Our goal was a distance to the site's neighbours of 2.6102 Å, within 0.0020 Å, for AlRu (CsCl type). The question was which share of Al replaced by Sb gave this, and we found out by calculation with HSE12s in the unnamed plane-wave code. We restricted ourselves to 0, 6.25, 12.5 and 25 %, because no calculations could be carried out at any other setting.

As a starting point we chose 0 %. The result was 2.5663 Å.

We had started at one end of the range, and the result there was already too low. Because no setting lay further out on that side, the search could only continue in the other direction. The next run used 6.25 % and returned 2.5905 Å.

A straight line through the last two runs reached the target at about 11.3 %. The nearest setting available was 12.5 %, which gave 2.6047 Å.

The direction was right and the step too small. A run further on, at 25 %, gave 2.6098 Å.

This met the target of 2.6102 Å within the tolerance, so we stopped.